Looking for the right maximum zone-centre phonon frequency without LO shift among crystals that contain arsenic

The search is for one of 11 crystals that contain arsenic with a maximum zone-centre phonon frequency without LO shift of 198.11 cm⁻¹, give or take 8.00 cm⁻¹. Each candidate is calculated in turn with PET-OMAD-S in UPET 0.3.1. To guide the search, the mean atomic mass of each candidate is listed below:

```
candidate,mean atomic mass (u)
CdSnAsP (R3m),84.3
PdPtSbAs (P3m1),124.5
Li2Mg3As2S (P4/mmm),33.6
ScGaAsP (R3m),55.1
In2AsP (P3m1),83.9
Al3AsP2 (P-3m1),36.3
AlAs (wurtzite),51.0
Ag3Pb3AsP2 (P-6),120.2
Ga3In3Sb4As2 (Cm),99.2
BaMg2As2 (P-3m1),67.2
GaB4As5 (Cm),48.8
```

Previous results give us a rule of thumb for crystals that contain arsenic. When their mean atomic mass is higher, their maximum zone-centre phonon frequency without LO shift is mostly lower, and this guides the choice. In2AsP goes first, and its maximum zone-centre phonon frequency without LO shift comes out at 297.00 cm⁻¹. That is too high, so the next pick has a higher mean atomic mass: Ga3In3Sb4As2, at 99.2 u. It gives 224.31 cm⁻¹. The value lies above the target. A crystal with a higher mean atomic mass should help, so Ag3Pb3AsP2 (120.2 u) is next, giving 202.36 cm⁻¹. That settles it: this crystal is the one we were after.